### Finding the strain along [111] under uniaxial stress that gives CsSnI3 (cubic perovskite) a target volume per atom

We ask at which strain along [111] under uniaxial stress the volume per atom of CsSnI3 (cubic perovskite) reaches 48.98 Å³, within 0.02 Å³. We answer this with r2SCAN calculations in the unnamed plane-wave code. Calculations are available only at -1.2, 0, +1.2 and +2.4 %.

The initial setting is 0 %. It yields 48.66 Å³.

The result to date is too low. The next step follows from the fact that stretching a crystal usually gives it more volume. Setting +2.4 % gives 48.98 Å³. This is within the tolerance, so no further run is needed.